The question addressed here is which share of Sn replaced by Si gives Sn4Se7S (C2) a lattice parameter c of 11.42 Å, with a tolerance of 0.06 Å. The answer is obtained from r2SCAN calculations in the unnamed plane-wave code. Calculations are available only at the following settings: 0, 25, 50, 75 and 100 %.

An initial calculation at 75 % yields 11.17 Å. This is too low. Since a single run does not show in which direction to move, a second run is made at 25 %, giving 11.77 Å. A straight line through the last two runs reaches the target at about 54 %. The nearest available setting is 50 %, which gives 11.42 Å. This value agrees with the target of 11.42 Å within the tolerance, so no further run is required.